Which of 11 crystals of space group P3m1 that contain nitrogen has an elastic constant C12 of 49 GPa, within 4 GPa? We calculate the elastic constant C12 with GFN1-xTB in tblite, one candidate at a time.

From earlier calculations, each candidate has a known volume per atom. The table collects them.

\begin{tabular}{lr}
\hline
candidate & volume per atom (Å³) \\
\hline
Al2Ga6As7N & 21.977 \\
Ga6As5N & 22.083 \\
Al4Ga2As5N & 20.618 \\
B3SbAs2N2 & 12.119 \\
Al2Ga4As5N & 21.338 \\
B3P2N & 10.002 \\
HfTi5CN5 & 9.529 \\
HfV5CN5 & 8.769 \\
AlIn3P3N & 22.898 \\
Ga3InAsN3 & 16.370 \\
Ga2In3AsN6 & 15.127 \\
\hline
\end{tabular}

Earlier results give us a rule of thumb for crystals of space group P3m1 that contain nitrogen. When the volume per atom is larger, the elastic constant C12 is mostly lower. This guides which candidate we try. Our first calculation is for Ga3InAsN3. It gives 55 GPa. That is too high. So next we pick a crystal with a larger volume per atom: Al4Ga2As5N, at 20.618 Å³. It gives 57 GPa. Al4Ga2As5N moved us away from the target. The volume per atom alone does not decide the result. The search continues. We are above the target. So we look for a larger volume per atom. Al2Ga4As5N, at 21.338 Å³, gives 57 GPa. This is too high, so we go to a crystal with a larger volume per atom. That is Ga6As5N, with 22.083 Å³. Its result is 52 GPa. Target met: Ga6As5N comes out at 52 GPa. In total we made four runs.